For ScInN2 (P4/mmm), which strain along [001] under uniaxial stress brings the mean nearest-neighbour distance to 2.2502 Å, within 0.0005 Å? We calculate it with LDA, using Quantum ESPRESSO. Any run has to use one of -1, -0.5, 0, +0.5 and +1 %. Settings in between are not available.

Starting from 0 %, we obtain 2.2533 Å. Too high, and with a single point the direction is unclear. A second run at +1 % gives 2.2475 Å. Drawing a line through the last two points puts the target near +0.53 %. We take +0.5 %, the closest option, and get 2.2503 Å. +0.5 % gives 2.2503 Å, which is within range of 2.2502 Å. We are done after three runs.